Matching a desired refractive index within crystals that contain cadmium

Which of 9 crystals that contain cadmium has a refractive index of 2.17, within 0.01? Candidates are calculated one at a time with PBEsol in the unnamed code. We list the band gap of the candidates in the table below. The values are taken from earlier calculations.

| candidate | structure | band gap (eV) |
|---|---|---|
| Mg3ZnCd2Se3S3 | P31m | 1.6 |
| Zn2CdC3N6 | C2/m | 2.1 |
| Zn3CdS4 | P-43m | 1.7 |
| Zn3CdSeS3 | R3m | 1.4 |
| CdGeO3 | R-3 | 1.6 |
| CdZnS2 | P-4m2 | 1.4 |
| Ba4CdO5 | I4/m | 2.1 |
| MgCdSeS | Cm | 1.5 |
| Li4Cd2GeSnS8 | Pm | 2.1 |

Earlier results for crystals that contain cadmium show that those with a larger band gap mostly have a lower refractive index. This guides the choice among the candidates.

Candidate 1 is MgCdSeS. Its refractive index is 2.35.

This result is too high, so the next candidate should have a larger band gap. It is Zn3CdS4, with a band gap of 1.7 eV, and gives 2.49.

Contrary to the expected trend, Zn3CdS4 lies further from the target. The band gap alone does not decide the outcome. Since the value is too high, Ba4CdO5 is taken next for its larger band gap of 2.1 eV. The result is 2.17.

This crystal is the one that was sought. Its value matches the target of 2.17 within the tolerance.